Which of 9 crystals that contain tin has a band gap of 1.6 eV, within 0.1 eV? The band gap is calculated for one candidate at a time, with HSE06 in VASP. The crystal structures were relaxed beforehand with another method, r2SCAN.

All candidates have a known mean atomic mass. The table gives these values.

```
candidate     structure  mean atomic mass (u)
Sn8Pb2Te5Se5         Cm                   120
Ge5SnTeSe5         P3m1                    84
SiSn6O8           F-43m                    58
KLaZrSnO6           I-4                    48
Sc4Au4Ge3Sn       P-43m                   109
Ag2HgSnSe2S2         Cm                    95
Si3GeSn2           Imm2                    66
Si2Ge4SnPb          I-4                    84
CdSnP2             Amm2                    73
```

Earlier results for crystals that contain tin show a trend. Those with a higher mean atomic mass mostly have a smaller band gap. We use this to guide the choice. We start with Ge5SnTeSe5, which gives 0.6 eV. Too low. A crystal with a lower mean atomic mass is next. Si3GeSn2 has 66 u and gives 0.9 eV. Since the value is too low, we move to a lower mean atomic mass. The candidate is SiSn6O8 (58 u), which gives 2.2 eV. The search ends without a match. From the results so far and the search rule, the wanted crystal should have a mean atomic mass between 58 u and 66 u. No untried candidate lies in that range. The closest result was that of SiSn6O8, at 2.2 eV.